**Screening crystals with the zinc-blende structure for a chosen elastic constant C11**

Aim of this series: pick out, from 9 crystals with the zinc-blende structure, a crystal with an elastic constant C11 of 107.0 GPa within 3.0 GPa, calculating one candidate at a time with PBE+D3(BJ) in GPAW. The table below records the formation energy of the candidates, taken from earlier calculations.

```
candidate  formation energy (eV/atom)
AlAs                           −0.413
AlP                            −0.586
GaSb                           −0.121
GaN                            −0.488
ZnO                            −1.423
GaAs                           −0.305
GaP                            −0.392
ZnSe                           −0.659
CdTe                           −0.353
```

Previous results for crystals with the zinc-blende structure had shown that the elastic constant C11 was mostly lower where the formation energy was higher. This was used to pick candidates.

Started with GaSb, which gave 79.3 GPa. Result too low. Moved to a lower formation energy with GaAs (−0.305 eV/atom): 107.6 GPa. That matched the target of 107.0 GPa within the tolerance, and the search among crystals stopped here.